# Finding the biaxial strain in the (0001) plane that gives InN (wurtzite) a target density

For InN (wurtzite), the density should come to 6.924 g/cm³, within 0.030 g/cm³. Calculations with SCAN in VASP determine the biaxial strain in the (0001) plane needed. Calculations are available only at the following settings: -1.2, 0, +1.2 and +2.4 %.

The search begins at -1.2 %, with a result of 6.987 g/cm³. The value so far is too high. Since stretching a crystal usually lowers its density, the next run moves to +1.2 %, which gives 6.792 g/cm³. Drawing a straight line through the last two results puts the target near -0.4 %. At the nearest setting, 0 %, the result is 6.860 g/cm³. Neither -1.2 % nor 0 % gives a result within the tolerance, although the target of 6.924 g/cm³ falls between them and no setting lies in between. Of the two, -1.2 % comes closer, with 6.987 g/cm³. A straight line through both results meets the target at roughly -0.6 %.